### Tuning the volume per atom of TiN (rock salt) through the share of N replaced by C

Using r2SCAN+rVV10 in the unnamed code, we seek the share of N replaced by C for which the volume per atom of TiN (rock salt) comes to 9.713 Å³, allowing a tolerance of 0.030 Å³. Runs were possible at 0, 25, 50, 75 and 100 % and at no other settings, which limits the question to these points.

At 75 %, the initial run gives 9.897 Å³.
This is too high, and a single run does not show which way to go, so a second run is made at 25 %. It gives 9.570 Å³.
Drawing a straight line through the last two results places the target near 47 %. The run at 50 %, the nearest possible setting, gives 9.730 Å³.
This lies within the tolerance, so the search ends here.